Which of 11 crystals that contain oxygen has a shear modulus of 40.1 GPa, to within 2.0 GPa? To answer this, the shear modulus is calculated with MACE-MPA-0+D3(BJ) in MACE 0.3.16 for one candidate at a time.

The candidates, together with their formation energies from earlier calculations, are listed below.

| candidate | formation energy (eV/atom) |
|---|---|
| CaMgO4 (P2_1/c) | -2.0566 |
| ScAlAg2O4 (P-6m2) | -2.2365 |
| TiCd2SiO6 (Fm-3m) | -2.2353 |
| ZrHfSiGeO8 (I-4m2) | -3.0804 |
| Sc2GaInO6 (Cm) | -2.7833 |
| SnTeO4 (Cmmm) | -1.4719 |
| ScIn3Cu4O8 (C2/m) | -1.5695 |
| TaNbTl2O6 (P4/mmm) | -2.2606 |
| CsRb3As4O8 (Pm) | -1.6920 |
| SnPbO3 (Cmcm) | -1.6388 |
| InAgPt3O8 (R3m) | -0.7758 |

Among crystals that contain oxygen, a higher formation energy has in earlier results mostly gone together with a lower shear modulus. The search draws on this tendency. The first candidate is ScAlAg2O4, for which the shear modulus comes out as 55.5 GPa. Being too high, this value points to a crystal with a higher formation energy. CaMgO4, with -2.0566 eV/atom, is calculated next and gives 40.9 GPa. With this value, the crystal meets the target of 40.1 GPa and the search is complete after two runs.